Goal: find the shear strain between [110] and [001] at which the minimum direct gap of CaS (rock salt) reaches 5.008 eV, within 0.010 eV. We run G0W0@PBE calculations in VASP. We take structures that were relaxed beforehand with PBE, not with the method of these calculations. The only settings we can calculate are 0, +2.25, +4.5 and +6.75 %.

We begin with 0 %, which yields 5.075 eV. Since the first run already uses an extreme setting and its value is too high, the search can only move one way. +4.5 % is next and gives 4.937 eV. Drawing a straight line through the last two points puts the target near +2.2 %. At +2.25 %, the nearest option, we obtain 5.009 eV. The value is close enough to 5.008 eV, so the search closes after three runs.